The task: find, among 14 films that contain iridium, a crystal whose density of states near the Fermi level comes within 0.04 states/eV per atom of 1.23 states/eV per atom. Quantum ESPRESSO computes one candidate after the other with PBEsol.

Each candidate's mean nearest-neighbour distance comes from earlier calculations and appears in the table below.

\begin{tabular}{lrrr}
\hline
candidate & crystal structure & film & mean nearest-neighbour distance (Å) \\
\hline
PtIr3(0001) & P6\_3/mmc & 4.5 Å & 2.649 \\
IrSi(001) & Pnma & 12.5 Å & 2.391 \\
Co2AgIr(110) & Pmmm & 8.5 Å & 2.494 \\
ZrIr2MoSi2(100) & Pmn2\_1 & 3.8 Å & 2.475 \\
IrSi2(111) & fluorite & 16.4 Å & 2.432 \\
CdIr4(10-11) & R-3m & 7.1 Å & 2.628 \\
ScIrSi3(100) & I4mm & 8.1 Å & 2.413 \\
GaIr3Ge2(001) & – & 9 Å, Ga at the surface & 2.453 \\
Al5Ni2IrRu2(110) & P4mm & 6.3 Å & 2.491 \\
Ir3Ru2(111) & – & 11 Å, Ru at the surface & 2.634 \\
Co2PtIr(100) & I-4m2 & 5.5 Å & 2.531 \\
NiIrSi2(110) & Pmm2 & 4.5 Å & 2.328 \\
Ir2SeO3(100) & – & 9 Å, Se at the surface & 2.017 \\
LaIr2Si2(100) & P4/nmm & 6.3 Å & 2.517 \\
\hline
\end{tabular}

In earlier results for films that contain iridium, candidates whose mean nearest-neighbour distance is larger mostly have a density of states near the Fermi level that is higher. This guides which one the search tries.

IrSi(001) goes first, with a density of states near the Fermi level of 0.47 states/eV per atom.

The result falls short. The next candidate, PtIr3(0001), has a larger mean nearest-neighbour distance of 2.649 Å and yields 1.32 states/eV per atom.

On a straight line, the target sits at a mean nearest-neighbour distance around 2.622 Å. We pick CdIr4(10-11), whose mean nearest-neighbour distance of 2.628 Å comes closest, and obtain 1.24 states/eV per atom.

The result meets the target of 1.23 states/eV per atom, so this crystal is the answer.